Matching a required mean nearest-neighbour distance among crystals that contain tin

Of 12 crystals that contain tin, one is sought whose mean nearest-neighbour distance comes to 2.7891 Å, within 0.0200 Å. Each candidate is calculated in turn with r2SCAN in VASP 6.6.1. The table lists the known mean atomic mass of every candidate.

```
candidate           mean atomic mass (u)
ZnSnSb2 (I-42d)                   106.90
Li2ZnSnS4 (Pc)                     40.78
Nb3Ir3Si2GeSn (Pm)                110.29
Cu2HgSnTe4 (Aem2)                 119.60
ZnNiSn2 (P-3m1)                    90.37
Nb6InSn (P-4m2)                    98.87
HfSnTe4 (Imma)                    134.60
Cu2ZnSnS4 (Ama2)                   54.93
Au5Pd3Sn8 (P-3m1)                 140.86
Si3Sn4C9 (P3m1)                    41.70
Ni3CuAg2Sn2 (Pm)                   86.60
Si4GeSn3 (P-43m)                   67.64
```

Earlier results for crystals that contain tin show that those with a higher mean atomic mass mostly have a larger mean nearest-neighbour distance. This guides the choice among the candidates.

The search starts with Nb3Ir3Si2GeSn, which gives 2.4952 Å. To raise the result, a crystal with a higher mean atomic mass is taken: Au5Pd3Sn8 (140.86 u). Its result is 2.7817 Å. This is the crystal that was looked for, and the search stops here.